### Matching a wanted band gap within crystals that contain antimony

Which of 12 crystals that contain antimony has a band gap of 3.139 eV, within 0.090 eV? To find out, I calculated the band gap with HSE06@PBE in GPAW 26.7.0 for one candidate after another. I took the crystal structures as relaxed with PBE and did not relax them again.

The table below gives the known mean atomic mass of every candidate.

```
candidate            mean atomic mass (u)
SbPO5 (Cc)                          33.25
Sr6BiSbN2 (Fm-3m)                   88.45
Al2Ga2Sb3As (C2)                    79.20
InCd2SbS4Br2 (Cm)                   74.94
Al4SbAs2P (Cm)                      51.31
Al4In4Sb3AsP4 (R3m)                 70.71
Al2B3Sb5 (C2)                       69.52
Al2In2Sb3As (Fmm2)                  90.48
GaSbSe3 (Cc)                        85.68
Sb2AsPO10 (C2)                      36.39
YGaSb2 (P3m1)                      100.54
Ga7Sb3P4 (Cm)                       69.80
```

For crystals that contain antimony, the earlier data suggest a pattern: the mean atomic mass and the band gap mostly move in opposite directions. So when I needed a smaller band gap, I looked at candidates with a higher mean atomic mass.

1. For the first candidate, Sr6BiSbN2, I obtained 1.189 eV.
2. That is too low, so I moved to a crystal with a lower mean atomic mass: Al4SbAs2P, at 51.31 u. It gave 1.550 eV.
3. To bring the value up, I turned to a crystal with a lower mean atomic mass. That was SbPO5, at 33.25 u, which gave 3.078 eV.

That matches the target of 3.139 eV within the tolerance, which makes this crystal the one sought. The search took three runs.